# The volume per atom of crystals of space group I-4m2 that contain selenium: locating a target value

This example searches among 10 crystals of space group I-4m2 that contain selenium. The goal is a volume per atom of 25.9 Å³, within 0.4 Å³. Each run calculates one candidate with PET-OMAD-S in UPET. The mean atomic mass of each candidate is already known. It is listed below.

| candidate | mean atomic mass (u) |
|---|---|
| GeBiSbSe4 | 102.8 |
| Zn8Te4SeS3 | 75.5 |
| SnPb4Se5 | 134.2 |
| Zn2CdSe2S | 72.2 |
| Cd3Te2Se | 111.9 |
| GaGeBiSe4 | 95.3 |
| Zn2BeSe3 | 62.8 |
| Zn2HgTe2Se | 110.9 |
| ZnPb4Se5 | 128.9 |
| Hg5Se2S3 | 125.7 |

What do earlier results tell us? For crystals of space group I-4m2 that contain selenium, the volume per atom is mostly larger when the mean atomic mass is higher. We pick candidates with this in mind. The first candidate is ZnPb4Se5. Its volume per atom comes out as 34.3 Å³. We are too high. A crystal with a lower mean atomic mass should help. Zn8Te4SeS3 has 75.5 u and gives 23.8 Å³. The result lies below the target. So we turn to GaGeBiSe4, which has a higher mean atomic mass of 95.3 u. Its value is 23.9 Å³. The value is below the target. The next candidate should have a higher mean atomic mass. We take GeBiSbSe4, whose mean atomic mass is 102.8 u. The result is 25.9 Å³. This crystal is the one we were looking for.